## Thickness of a film with (110) faces as a means of setting the electron affinity of CsCl (rock salt)

At which thickness of a film with (110) faces does the electron affinity of CsCl (rock salt) reach 1.438 eV, within 0.009 eV? Calculations with PBE in VASP are used to answer this. Calculations are available at 7.5, 12.5, 17.5 and 22.5 Å and at no other settings.

Starting at 12.5 Å gives a value of 1.322 eV. With only one value, and that one below the target, the direction of the next step is not yet known. A run at 17.5 Å is therefore added, giving 1.280 eV. Because that step led away from the target, the next run goes to the other side, at 7.5 Å. It gives 1.442 eV. This lies within the tolerance of the target, and the search ends after three runs.